# Worked example: the pressure at which Tl (hcp) reaches a given volume per atom

The task is to find the pressure at which Tl (hcp) has a volume per atom of 30.917 Å³, within 0.100 Å³. Each trial is a PET-OMat-S calculation in UPET. The calculations can be carried out only at the following settings: 0, 0.5, 1 and 2 GPa.

A first calculation at 0 GPa yields 31.529 Å³. Our value is too high at this stage. Since pressure lowers the volume per atom, the next setting to try is 0.5 GPa, and it gives 30.984 Å³. This meets the target of 30.917 Å³ within the tolerance, and the search ends after two runs.